## Finding the pressure that gives CaAl2 (cubic Laves) a wanted volume per atom

At which pressure does the volume per atom of CaAl2 (cubic Laves) reach 20.59 Å³, within 0.03 Å³? This is answered with PBEsol calculations in GPAW 26.7.0. Only the following settings can be run: 0, 0.5, 1, 1.5 and 2 GPa.

The first run, at 2 GPa, gives 20.29 Å³. So far the result is too low. From physics we know that pressure lowers the volume per atom. Following that, the next run is at 1.5 GPa, which gives 20.44 Å³. The linear estimate from the last two runs is about 1.00 GPa. The nearest setting that can be used is 1 GPa. It gives 20.60 Å³. This is within the tolerance, so the search stops here.